The question was which of 16 crystals that contain selenium had a minimum direct gap of 4.766 eV, within 0.100 eV. The minimum direct gap was calculated with LAK in VASP, one candidate at a time. All structures used here had first been relaxed with r2SCAN. The mean atomic mass of each candidate was already known and is listed in the following table.

```
candidate    structure  mean atomic mass (u)
CdSeO4          Pmn2_1                 42.56
ZrCdCu2Se4       I-42m                 80.83
MgCd7Se8          P3m1                 90.18
TiSn3Se8          R-3m                 86.31
ZrSe2         P4_2/nmc                 83.06
Pb3TeSe2          Immm                151.19
MgInAsSe           R3m                 73.25
Ge2Se3S             C2                 69.04
CuSbTeSe           R3m                 97.97
Ga4TeSeS2         Fmm2                 68.70
GaIn3Te2Se2       F222                103.42
Mg4SnSe3S2        R-3m                 51.70
Zr3HfSe8         P-43m                 90.33
MgCdSe2           R-3m                 73.66
Pb4SeS3           Pmmm                125.49
Rb2ZnSeSO6        R-3m                 40.30
```

Among crystals that contain selenium, a higher mean atomic mass had mostly gone with a smaller minimum direct gap in earlier results. The choice of candidates followed this trend.

The search began with Pb4SeS3, which gave 1.002 eV. The value lay below the target. The next candidate therefore had a lower mean atomic mass: Rb2ZnSeSO6, with 40.30 u, which gave 4.769 eV. It was thus the crystal that had been looked for, with a result matching the target of 4.766 eV.